Selection by shear modulus among crystals that contain tantalum

Among 10 crystals that contain tantalum, one with a shear modulus of 148.5 GPa, within 4.0 GPa, is sought. Candidates are calculated one at a time with PET-MAD-S 1.6 in UPET.

Earlier calculations give the following values of formation energy for the candidates:

| candidate | formation energy (eV/atom) |
|---|---|
| TaNbW12 (Cmmm) | −0.0260 |
| TaNb5Sb6 (Cm) | −0.1637 |
| TaRu11 (R32) | −0.0652 |
| TaSi2Ge2PbC2 (P2) | 0.4572 |
| TaWMoN3 (R3) | −0.6502 |
| Ta2NbSi6 (C222) | −0.4861 |
| Zr2Ta4WC7 (Cm) | −0.7167 |
| TaSi5Ge4C2 (Pm) | 0.2629 |
| ZrTa2Au (Ama2) | −0.1293 |
| TaNbCN (P321) | −0.8279 |

Earlier results for crystals that contain tantalum show that a higher formation energy mostly goes with a lower shear modulus. This guides the choice among the candidates.

TaSi2Ge2PbC2 comes first and gives 38.5 GPa.

The result is too low, so Ta2NbSi6 follows, with a lower formation energy of −0.4861 eV/atom. It yields 139.8 GPa.

A straight line through the last two points calls for a formation energy of about −0.5671 eV/atom. TaWMoN3, whose formation energy is −0.6502 eV/atom, comes nearest and gives 142.3 GPa.

To bring the value up, Zr2Ta4WC7 with a lower formation energy (−0.7167 eV/atom) is calculated next: 151.2 GPa.

With the result inside the tolerance of the target, this crystal is the one sought. The search took four runs.